The question here is at which pressure the lattice parameter b of TaNb2N3 (C2/m) reaches 9.2782 Å, within 0.0060 Å. I answered it with PET-OMAD-S calculations in UPET 0.3.1. The calculations can only be done at 0, 2.5, 5 and 7.5 GPa.

The first run, at 2.5 GPa, gives 9.2628 Å. So far the result is too low. Since pressure usually shortens the lattice parameters, the next setting should be 0 GPa. The run with 0 GPa gives 9.2916 Å. No setting meets the target of 9.2782 Å. It falls between the results for 0 GPa and 2.5 GPa, which are neighbours. Both results miss the tolerance. The best choice is 0 GPa, which gives 9.2916 Å. Linear interpolation puts the target at about 1.2 GPa.